The question addressed here is at which share of N replaced by C the density of Hf2Ti2NbN5 (Imm2) equals 9.6 g/cm³ to within 0.1 g/cm³. Calculations with r2SCAN in the unnamed plane-wave code are used to answer it. The available runs are restricted to the settings 0, 40, 60, 80 and 100 %.

A first calculation at 40 % gives 9.3 g/cm³. As the value is too low and its dependence on the setting is not yet known, the next run is placed at 0 %. It gives 9.6 g/cm³. With this result the target of 9.6 g/cm³ is met within the tolerance, and the search ends.